The task is to find the biaxial strain in the (001) plane at which MgC2 (rutile) has a maximum zone-centre phonon frequency without LO shift of 1943 cm⁻¹, within 1 cm⁻¹. The runs use PBEsol in the unnamed code. The set of possible settings is fixed. It consists of -0.5, 0, +0.5 and +1 %.

First run: 0 %, giving 1934 cm⁻¹. The result is below the target. To find the direction, a second run is made at +1 %. Result: 1918 cm⁻¹.

By a linear estimate the target lies near -0.56 %. The nearest setting available is -0.5 %. Result: 1943 cm⁻¹. The target was 1943 cm⁻¹. This result is within the tolerance, so the search ends.

Below is every run from the text above, in the order of calculation.

| strain (%) | max. phonon at Γ, no LO shift (cm⁻¹) |
|---|---|
| 0 | 1934 |
| 1 | 1918 |
| -0.5 | 1943 |